Which of 10 crystals that contain gallium has a minimum optical phonon frequency of 84 cm⁻¹, within 2 cm⁻¹? The minimum optical phonon frequency is calculated for one candidate at a time with r2SCAN+D3(BJ) in the unnamed code. Known beforehand is the mean atomic mass of every candidate:

```
candidate  structure  mean atomic mass (u)
GaInSeS2      Cmc2_1                 65.53
GaInO3        Cmc2_1                 46.51
GaCuO2      P6_3/mmc                 41.32
GaIn3Se3S       P3m1                 85.39
Ga2InP3        I-4m2                 57.86
Ga4Te3Se          Pm                 92.58
LaGaO3          R-3c                 51.33
GaInTe3       Cmc2_1                113.47
GaAlP2           R3m                 39.66
AlGaInAs3       Imm2                 72.72
```

In crystals that contain gallium, mean atomic mass and minimum optical phonon frequency mostly move in opposite directions, according to earlier results. So a higher mean atomic mass points to a lower minimum optical phonon frequency. This guides the choice.

First comes GaInTe3, with a minimum optical phonon frequency of 24 cm⁻¹. The result lies below the target. Next is GaInO3, with a lower mean atomic mass of 46.51 u. It gives 73 cm⁻¹. That is too low. The next candidate has a lower mean atomic mass. It is GaAlP2, at 39.66 u, and it gives 85 cm⁻¹. This crystal matches the target. The search ends after three runs.